This search finds the biaxial strain in the (001) plane that brings the mean nearest-neighbour distance of Sr6SiGeO2 (Pmma) to 2.693 Å, with a tolerance of 0.001 Å. All runs were done with SevenNet-0 in SevenNet. Only the settings 0, +0.8, +1.6 and +2.4 % can be used here, so any value in between has to be judged from these runs.

We start at +2.4 %. This gives 2.708 Å. At this point the result is too high. It is known that stretching a crystal usually moves its atoms apart. Following that, the next run uses +1.6 %, and the value there is 2.703 Å. The last two runs suggest, by a straight line, a setting of about 0.00 %. At 0 %, the closest available, the result is 2.693 Å. That meets the target within the tolerance, which ends the search after three runs.

All of the runs discussed so far are summarised below, in the order in which they were performed.

| strain (%) | mean nearest-neighbour distance (Å) |
|---|---|
| 2.4 | 2.708 |
| 1.6 | 2.703 |
| 0 | 2.693 |